The pressure at which Co3Ru2Si10 (R-3m) reaches the wanted volume per atom

To find the pressure that gives Co3Ru2Si10 (R-3m) a volume per atom of 13.626 Å³ (within 0.030 Å³), I ran MACE with MACE-MPA-0 at several settings. The calculations can only be done at 0, 2.5, 5, 7.5 and 10 GPa, so those are the values to pick from.

I began with a run at 0 GPa. It came out at 13.824 Å³. The value so far is too high. We know that pressure lowers the volume per atom. So I tried 2.5 GPa next. It gives 13.633 Å³. This lies within the tolerance of the target. The search took two runs.